# Searching among crystals that contain cadmium for a given formation energy

Which of 12 crystals that contain cadmium has a formation energy of −0.761 eV/atom, within 0.090 eV/atom? The formation energy is calculated with PW91 in GPAW, one candidate at a time.

Earlier calculations give the mean nearest-neighbour distance of each candidate:

| candidate | mean nearest-neighbour distance (Å) |
|---|---|
| Sc2CdO4 (spinel) | 2.14 |
| ZnCdSeS (R3m) | 2.43 |
| CdAl2O4 (spinel) | 1.98 |
| BeCdSeS (R3m) | 2.25 |
| Cd4TeSeS2 (P3m1) | 2.61 |
| CdPb2Se3 (P-3m1) | 2.99 |
| Zn3CdO4 (Amm2) | 2.00 |
| TaCdSe2 (P-6m2) | 2.70 |
| MgCdSeS (R3m) | 2.52 |
| SrCdF4 (P4/mmm) | 2.42 |
| Cd2SeS (P3m1) | 2.59 |
| InCd (WC type) | 3.26 |

Earlier results for crystals that contain cadmium show that those with a larger mean nearest-neighbour distance mostly have a higher formation energy. This guides the choice.

Calculated first, Zn3CdO4 gives −1.314 eV/atom.

The value is too low, so BeCdSeS is tried next for its larger mean nearest-neighbour distance of 2.25 Å. It gives −0.719 eV/atom.

The search therefore ends here with the crystal sought.